Our aim is a band gap of 1.998 eV for MgZnCd4Se6 (Pm), within 0.040 eV, by choosing the share of Se replaced by S. We find the right setting through HSE06@PBE calculations done with GPAW. We take the crystal structures as relaxed earlier with LDA. Keep in mind that runs are possible at 0, 16.7, 50, 83.3 and 100 % and at no other settings.

At 100 %, the first calculation yields 2.543 eV.

Too high at the first, end-of-range setting. That leaves settings on one side only. The next, 83.3 %, gives 2.429 eV.

A straight line through the last two runs reaches the target at about 20 %. The nearest setting available is 16.7 %, which gives 1.866 eV.

The runs at 16.7 % and 83.3 % lie on either side of the target, so we try 50 % in between and obtain 2.078 eV.

At this point the search stops. The results for 16.7 % and 50 %, two adjacent settings, enclose the target of 1.998 eV, but neither is within the tolerance, and no setting lies between them. Of the two, 50 % comes closest with 2.078 eV. Interpolating linearly, one would expect the target near 37 %.